Pressure and the volume per atom of NbMo3SeS7 (P3m1)

In this example, runs with PBE+D3(BJ) in VASP are made at different settings of pressure until the volume per atom of NbMo3SeS7 (P3m1) lies within 0.090 Å³ of 16.146 Å³. Runs can be carried out at 0, 2, 4 and 8 GPa, and at no other setting.

Starting at 0 GPa, the calculation gives 17.827 Å³. Result so far: too high. Physical basis for the next step: pressure lowers the volume per atom. Next setting: 2 GPa, giving 17.238 Å³. The last two results, joined by a straight line, meet the target at about 5.7 GPa. At 4 GPa, the available setting closest to this, the result is 16.788 Å³. A linear estimate gives about 6.9 GPa. The next run uses the nearest available setting, 8 GPa, and yields 16.094 Å³. This is within the tolerance, so the search ends.